**Finding a crystal with a given density among crystals that contain arsenic**

We have 14 crystals that contain arsenic and want the one with a density of 3.67 g/cm³, allowing 0.10 g/cm³. The density is calculated with PET-OMAD-S in UPET 0.3.1 for one candidate at a time. Before starting, here is the mean atomic mass of every candidate:

| candidate | structure | mean atomic mass (u) |
|---|---|---|
| In7SbAs5P | R3m | 95.1 |
| Ga4AsN3 | Cm | 49.5 |
| Ga3As2P | Cm | 65.0 |
| In4AsP3 | P-43m | 78.4 |
| GaSb3As3P | Pmm2 | 86.3 |
| Al2AsN | P3m1 | 35.7 |
| Ga7AsP6 | R3m | 53.5 |
| Mg4AsNCl2 | I-4m2 | 32.1 |
| GaIn2SbAs4 | I-4 | 90.1 |
| Al8InBSb4As6 | Pm | 63.9 |
| GaIn3As3P | Pmm2 | 83.7 |
| InAs | NiAs type | 94.9 |
| Ga2In3As2N3 | Imm2 | 67.6 |
| KCd4As3 | R-3m | 89.2 |

Earlier results tell us something useful here: among crystals that contain arsenic, the density is mostly higher when the mean atomic mass is higher. The choice of candidates follows this trend.

First we calculate InAs and obtain 6.84 g/cm³. The result is above the target. We therefore pick a crystal with a lower mean atomic mass, Mg4AsNCl2 (32.1 u), and get 3.04 g/cm³. Drawing a straight line through the last two points, we expect the target at a mean atomic mass of about 42.5 u. We pick Al2AsN, whose mean atomic mass of 35.7 u is nearest, and get 3.72 g/cm³. That meets the target of 3.67 g/cm³ within the tolerance, so this is the crystal we wanted.